Target: a lattice thermal conductivity at 300 K of 441.97 W/(m K) for SiC (zinc blende), within 3.00 W/(m K), reached by adjusting the strain along [110] under uniaxial stress. Method: PBEsol, in GPAW 26.7.0. Within this protocol, a run can be made at each of 0, +0.8, +1.6 and +2.4 %, and at no setting outside this list.

At 0 %, the starting point, the calculation gives 469.66 W/(m K). The value obtained at the extreme setting used first is too high. This leaves only the settings on one side to be examined, beginning with +1.6 %, for which the calculation gives 427.15 W/(m K). The last two runs, joined by a straight line, point to roughly +1.04 %. The closest setting that can be used is +0.8 %, and it yields 441.93 W/(m K). This meets the target of 441.97 W/(m K): at +0.8 % the value is 441.93 W/(m K). The search took three runs.